The task is to pick, from 9 sheets that contain antimony, the one whose effective electron mass is 0.08 mₑ within 0.01 mₑ. We work through the candidates one by one, using PBE+D3(BJ) in the unnamed plane-wave code. The table below lists the band gap of each candidate, taken from earlier calculations.

| candidate | form | band gap (eV) |
|---|---|---|
| Bi3SbTe3Se3 | 2 layers | 0.45 |
| ScSbTe3 | single layer | 0.43 |
| BiSbS2I2 | 2 layers | 1.54 |
| Bi2Sb2Te5Se | 3 layers | 0.31 |
| Sb2Te3 | single layer | 0.76 |
| BiSbTe3 | 3 layers | 0.36 |
| Sb4Se3S3 | single layer | 0.56 |
| InBi2SbTe4S2 | 2 layers | 0.56 |
| Bi3SbTe5Se | single layer | 0.91 |

Earlier results tell us something helpful about sheets that contain antimony: those with a larger band gap mostly have a larger effective electron mass. We let this guide the search.

1. To begin, we take ScSbTe3, which gives 0.28 mₑ.
2. To bring the value down toward the target, we try Bi2Sb2Te5Se, with a smaller band gap of 0.31 eV. The result is 0.09 mₑ.

This crystal matches the target closely enough, and the search is complete.